Selecting a crystal from crystals that contain tin by its maximum zone-centre phonon frequency without LO shift

The maximum zone-centre phonon frequency without LO shift of 8 crystals that contain tin is to be calculated with PET-MAD-S 1.6 in UPET, one candidate at a time, until one meets 173 cm⁻¹ within 20 cm⁻¹.

The candidates and their bulk moduli, known from earlier calculations, are listed below.

```
candidate,structure,bulk modulus (GPa)
Cu2AgAu3Sn2,Pm,93.27
ZnSnSe2,R-3m,63.15
Si5GeSnC5,Pm,168.00
GaAg6Sn,Pmm2,78.38
Ge4Sn7C3,R3m,66.84
Sn8Pb2Te5Se5,Cm,31.78
GeSnSeS,P4/mmm,54.19
Si4Ge5Sn,I-4,72.04
```

Since earlier results for crystals that contain tin show a higher bulk modulus mostly accompanying a higher maximum zone-centre phonon frequency without LO shift, the search among them relied on this tendency.

For the first candidate, GeSnSeS, the calculation gives 99 cm⁻¹. The result is below the target, so Ge4Sn7C3, with a higher bulk modulus of 66.84 GPa, is calculated next and gives 590 cm⁻¹. A linear estimate from the last two results places the target near a bulk modulus of 56.10 GPa, so we take ZnSnSe2, the closest remaining candidate at 63.15 GPa, which yields 162 cm⁻¹. With 162 cm⁻¹, ZnSnSe2 meets the target of 173 cm⁻¹, and the search ends after three runs.